For a set of 13 crystals that contain tantalum, a candidate with a density of states near the Fermi level of 0.77 states/eV per atom, within 0.05 states/eV per atom, was sought. The calculations were performed with VASP 6.6.1 and PBE+rVV10L, one candidate at a time.

Values of the mean nearest-neighbour distance are available from earlier calculations for all candidates and are collected in the following table.

| candidate | structure | mean nearest-neighbour distance (Å) |
|---|---|---|
| TaCoNiRu | F-43m | 2.599 |
| Ta2Ni | antifluorite | 2.569 |
| Ta2Ni3Ru3 | Pmmm | 2.637 |
| Ta2Co3Ru3 | Pmmm | 2.630 |
| TaReMoP3 | P-6 | 2.463 |
| TaWMoP3 | P-6 | 2.475 |
| TaS2 | R3m | 2.478 |
| HfTa | Cmmm | 2.946 |
| TaNbN2 | Pmm2 | 2.225 |
| TaRu | CsCl type | 2.741 |
| TaC | zinc blende | 2.089 |
| TaNbW2 | P4/mmm | 2.799 |
| TaW2Si6 | Fmmm | 2.634 |

For crystals that contain tantalum, earlier results indicate that the density of states near the Fermi level is mostly higher when the mean nearest-neighbour distance is larger. This relation was applied in selecting the candidates. The search was started with TaCoNiRu, giving 1.06 states/eV per atom. As the value was too high, TaReMoP3 was taken next because of its smaller mean nearest-neighbour distance of 2.463 Å. A value of 0.36 states/eV per atom was obtained. According to a linear estimate, the target corresponded to a mean nearest-neighbour distance of about 2.543 Å. The next candidate was Ta2Ni (2.569 Å), which gave 1.25 states/eV per atom. Fitting a straight line to the last two results pointed to a mean nearest-neighbour distance of about 2.512 Å. Next was TaS2, with 2.478 Å, the nearest available. Result: 0.74 states/eV per atom. With this value, the crystal sought was found, and no further candidates were examined.